A crystal with a chosen density from among crystals of space group P3_221

Which of 10 crystals of space group P3_221 has a density of 2.59 g/cm³, within 0.20 g/cm³? We calculate the density one candidate at a time with LDA in VASP. We list the known mean atomic mass for each candidate here.

| candidate | mean atomic mass (u) |
|---|---|
| GeO2 | 35 |
| GeTe2 | 109 |
| Te | 128 |
| GeS2 | 46 |
| SiO2 | 20 |
| GeSe2 | 77 |
| TiO2 | 27 |
| Se | 79 |
| S | 32 |
| HgTe | 164 |

For crystals of space group P3_221, earlier results suggest that the density is mostly higher where the mean atomic mass is higher, and the search follows this trend.

GeS2 comes first, and its density is 3.50 g/cm³. The result is above the target. Next is S, with a lower mean atomic mass of 32 u, giving 2.51 g/cm³. This is the crystal we were after, which completes the search.